The share of As replaced by P is varied until the calculated volume per atom of GaAs (zinc blende) comes within 0.1 Å³ of 22.7 Å³. All runs use PBEsol in VASP. Runs are restricted to the settings 0, 25, 50, 75 and 100 %.

The search begins at 100 %, where the result is 20.1 Å³.

The value from the first run was too low, and that run already used an extreme setting. So the search can only go one way. 50 % comes next and gives 21.3 Å³.

The next run continues in the same direction, to 0 %, as the last step did not go far enough. It gives 22.7 Å³.

This result lies within the tolerance, and the search ended.